### Searching crystals of space group P3m1 for a target minimum direct gap

The aim is to find, among 11 crystals of space group P3m1, one with a minimum direct gap of 4.84 eV, within a tolerance of 0.10 eV. The calculations use PBEsol in VASP and are done one candidate at a time. For each candidate, the volume per atom from earlier calculations is as follows.

```
candidate   volume per atom (Å³)
GaB2As2P                    15.6
Mg3HgTe2S2                  28.0
La5AlO9                     14.9
Lu2YSc3O9                   11.8
AlB3N4                       7.0
Sc4AlBN6                    12.3
ScAl2In3N6                  13.6
Si5GeC6                     10.6
CuAgB2H8                     8.9
ZnS                         19.2
LaYSe3                      27.3
```

We rely on a trend seen in earlier results for crystals of space group P3m1. Those with a larger volume per atom mostly have a smaller minimum direct gap. Starting with Sc4AlBN6, we obtain 2.19 eV. Since the value falls short of the target, AlB3N4 was taken next because of its smaller volume per atom of 7.0 Å³. The result is 4.81 eV. This is the crystal we were looking for, and the search ends here.